# Choosing the strain along [100] under uniaxial stress at which Li4H4SeSO10 (P1) attains a required transverse strain

For Li4H4SeSO10 (P1), which strain along [100] under uniaxial stress gives a transverse strain of −0.198 %, within 0.020 %? We answer this with calculations in UPET, using PET-MAD-S 1.6. Calculations can be run only at the following settings: -1, -0.5, +0.5 and +1 %.

The first run, at −1 %, gives 0.168 %. As things stand the result is too high. We know that a crystal that is stretched in one direction usually shrinks across it, and this points towards −0.5 %. That setting gives 0.076 %. A straight line through the last two runs reaches the target at about +0.99 %. The nearest available setting is +1 %, which gives −0.197 %. The value lies inside the tolerance, so the search finishes with three runs.